Among 12 crystals of space group P4mm that contain oxygen, one is wanted with a lattice parameter a of 3.692 Å, give or take 0.020 Å. The lattice parameter a comes from rev-vdW-DF2 calculations in VASP 6.6.1, run for one candidate at a time. To guide the choice, the mean atomic mass is known for all candidates:

| candidate | mean atomic mass (u) |
|---|---|
| ZnPbO2 | 76.1 |
| ZnCuSnO3 | 49.3 |
| GeSnBr2O2 | 63.9 |
| Mg2CdPbO4 | 54.0 |
| Cd3Sn5O8 | 66.2 |
| Cr2GePbO6 | 48.0 |
| CoRuSb2O6 | 50.0 |
| MgHfO3 | 50.2 |
| CdGe2SnO4 | 55.0 |
| FeSbO3 | 45.1 |
| MgCd2Sn3O6 | 58.4 |
| TlAuO2 | 108.3 |

In earlier results for crystals of space group P4mm that contain oxygen, the ones with a higher mean atomic mass mostly had a larger lattice parameter a as well. This serves as a guide for the search.

A first calculation for Mg2CdPbO4 yields a lattice parameter a of 4.001 Å. To bring the value down, a crystal with a lower mean atomic mass is needed. FeSbO3, with a mean atomic mass of 45.1 u, gives 3.653 Å. A linear estimate from the last two results points to a mean atomic mass of about 46.1 u. Cr2GePbO6, at 48.0 u, is the nearest of those left, and its result is 3.701 Å. The result falls within the tolerance, so this crystal is the answer and no more candidates need checking.